This search looks for the pressure that gives Ta (bcc) a mean nearest-neighbour distance of 2.826 Å. The tolerance is 0.003 Å. Each run uses EAM in LAMMPS 22 Jul 2025. Settings are fixed in advance. They are 0, 4, 8 and 12 GPa, and runs are possible at these only.

First run: at 0 GPa, the value is 2.861 Å. The value so far is too high. It is known that pressure usually brings the atoms closer together. The next setting is therefore 8 GPa. It gives 2.825 Å. This is within the tolerance. The search ends. Between the runs, interpolation places exactly 2.826 Å at roughly 7.78 GPa.